The following question is considered: which of 9 films with (11-20) faces has an ionisation energy of 4.842 eV, within 0.080 eV? The ionisation energy is obtained with LDA in GPAW 26.7.0, one candidate after another. Relaxation of the crystal structures had been carried out with PBEsol before the present calculations were made. For each candidate, the band gap has already been calculated. The values are given below.

```
candidate         crystal structure   film  band gap (eV)
Pb2TeSe(11-20)                 R-3m  4.4 Å           1.25
Zn2TeSe(11-20)                 P3m1  8.3 Å           1.90
ZnS(11-20)                 wurtzite  5.7 Å           2.67
Pb2SeS(11-20)                  R-3m  8.5 Å           1.06
AlGaSbP(11-20)                  R3m  4.2 Å           1.67
SrZnCdAs2(11-20)               P3m1  8.6 Å           0.47
MgCdS2(11-20)                  P3m1  8.2 Å           2.39
CaLiGaAs2(11-20)               P3m1  4.2 Å           1.31
AlGaInSb3(11-20)               P3m1  8.9 Å           0.69
```

Earlier results for films with (11-20) faces show that those with a larger band gap mostly have a higher ionisation energy. This is used to guide the choice of candidates.

The search begins with MgCdS2(11-20), and its ionisation energy is found to be 6.650 eV.

A crystal with a smaller band gap is needed because the last value is too high. The choice falls on AlGaInSb3(11-20) (band gap 0.69 eV), which gives 4.884 eV.

This crystal is therefore the one that was sought, and the search ends.